## Screening crystals with the wurtzite structure by minimum direct gap

We searched 8 crystals with the wurtzite structure for one with a minimum direct gap of 1.16 eV, within 0.10 eV, computing the minimum direct gap of each candidate in turn with PBEsol in FLEUR. Before the calculations, the structures were relaxed with a different method, r2SCAN.

We already had the mean atomic mass of each candidate, listed here.

```
candidate	mean atomic mass (u)
ZnS	48.7
AlN	20.5
MgSe	51.6
ZnTe	96.5
ZnO	40.7
LiF	13.0
MgO	20.2
ZnSe	72.2
```

Since crystals with the wurtzite structure with a higher mean atomic mass have mostly shown a smaller minimum direct gap in earlier results, the candidates are chosen with this in mind. A first calculation for MgSe yields a minimum direct gap of 2.53 eV. This is too high, so we turned to a crystal with a higher mean atomic mass: ZnSe, whose mean atomic mass is 72.2 u, gives 1.22 eV. The result falls within the tolerance, so this is the crystal the search was looking for.